This section asks which biaxial strain in the (001) plane gives ZnSe (zinc blende) a volume per atom of 23.40 Å³, within 0.03 Å³, and answers it with PET-MAD-S 1.6 calculations in UPET. Calculations can be done at 0, +1.2, +2.4 and +3.6 % and at no other setting.

A first calculation at 0 % yields 22.73 Å³. It is known that stretching a crystal usually gives it more volume. With the current value too low, the search continues at +2.4 %, which yields 23.20 Å³.

A straight line through the last two runs reaches the target at about +3.4 %. The nearest setting available is +3.6 %, which gives 23.42 Å³. This is within the tolerance, and the search ends.